# Finding the strain along [010] under uniaxial stress that sets the transverse strain of Li8SiGeO8 (Amm2)

Which strain along [010] under uniaxial stress gives Li8SiGeO8 (Amm2) a transverse strain of 0.414 %, within 0.040 %? Runs with PET-OMAD-S in UPET are used to find it. Runs are available only at -1.6, -0.8, +0.8 and +1.6 %.

At -0.8 %, the first run gives 0.192 %.

So far the result is too low. Because a crystal that is stretched in one direction usually shrinks across it, the search moved to -1.6 %. That run gave 0.386 %.

This is within the tolerance of the target, so the search stops.